Which biaxial strain in the (0001) plane gives Al2SbP (R3m) a volume per atom of 24.351 Å³? A deviation of up to 0.040 Å³ is accepted. The volume per atom is calculated with LDA in CP2K 2026.2. The available settings are -1, -0.5, 0, +0.5 and +1 %. No others can be computed.

The first setting tried is 0 %. It yields 23.968 Å³. Current value: too low. Because stretching a crystal usually gives it more volume, we move to +1 %. Result: 24.331 Å³. This meets the target, 24.351 Å³, within the tolerance. The search took two runs.